Searching over the strain along [1-100] under uniaxial stress for a wanted density of GaInN2 (P3m1)

This search concerns GaInN2 (P3m1). We want its density to come to 6.272 g/cm³, within 0.007 g/cm³, by choosing the strain along [1-100] under uniaxial stress. Each setting is calculated with PBE in VASP. Settings in between cannot be run. The allowed settings are -2.4, -1.2, 0, +1.2 and +2.4 %.

The first setting tried is 0 %. It yields 6.345 g/cm³. The last result was too high. The next step follows from the fact that stretching a crystal usually lowers its density. We therefore try +1.2 %. The run gives 6.309 g/cm³. The last two runs give a linear estimate of about +2.4 %. The nearest available setting is +2.4 %. There we get 6.273 g/cm³. The result agrees with 6.272 g/cm³ within the tolerance. The search ends after three runs.

The next table collects the runs described so far. They are listed in the order they were made.

| strain (%) | density (g/cm³) |
|---|---|
| 0 | 6.345 |
| 1.2 | 6.309 |
| 2.4 | 6.273 |